To find which of 9 crystals of space group P31m reached a shear modulus of 29.6 GPa, within 4.0 GPa, candidates were calculated singly with PET-OMat-S in UPET.

Earlier calculations had already given the volume per atom of each candidate, as listed below.

| candidate | volume per atom (Å³) |
|---|---|
| TaNb2Cr3N6 | 12.023 |
| In6AsN5 | 17.841 |
| Hf5NbC3 | 16.144 |
| Al2GaB3N6 | 8.503 |
| B6AsP2N3 | 9.141 |
| Ga6Sb3As2P | 26.384 |
| Ga6AsN5 | 13.332 |
| Al6AsN5 | 12.176 |
| Cd2BiAsSe6 | 27.131 |

The choice of candidates drew on a pattern seen earlier in crystals of space group P31m: where the volume per atom was larger, the shear modulus was mostly lower. Ga6AsN5 was calculated first. Its shear modulus came to 84.5 GPa. The value was too high, pointing to a larger volume per atom. The next candidate, In6AsN5 with 17.841 Å³, gave 45.1 GPa. Since the value was above the target, Ga6Sb3As2P was tried next, with a larger volume per atom of 26.384 Å³. The result was 30.8 GPa. With that result, the search had found its crystal after three runs.